At what thickness of a film with (001) faces does Ta2O5 (C2/c) reach an ionisation energy of 7.832 eV, within 0.050 eV? I worked it out with r2SCAN calculations in VASP. The only settings I can do runs at are 5.4, 8.1, 10.7 and 13.4 Å.

My first run was at 8.1 Å, which gives 8.674 eV. That is too high, and one run doesn't tell me which way to go, so I made a second run at 13.4 Å. It gives 8.747 eV. Wrong direction. Going to 5.4 Å, on the other side, gives 7.807 eV. This is close enough to 7.832 eV, so no further runs were needed.